**The volume per atom of MgTiO3 (C2/m) as a function of the biaxial strain in the (001) plane**

The question is at which biaxial strain in the (001) plane the volume per atom of MgTiO3 (C2/m) reaches 10.78 Å³, within 0.03 Å³. Calculations with PBEsol in the unnamed plane-wave code provide the answer. Only the settings 0, +1.5, +3 and +4.5 % can be examined, as the runs are restricted to these values.

The first calculation, at +4.5 %, gives 10.93 Å³. Because stretching a crystal usually gives it more volume, a result that is too high points to the side of the range where +1.5 % lies, and the run at that setting gave 10.59 Å³. A straight line through the last two results reaches the target at about +3.2 %. The nearest available setting is +3 %, which gives 10.77 Å³. This lies within the tolerance, and the search ended there.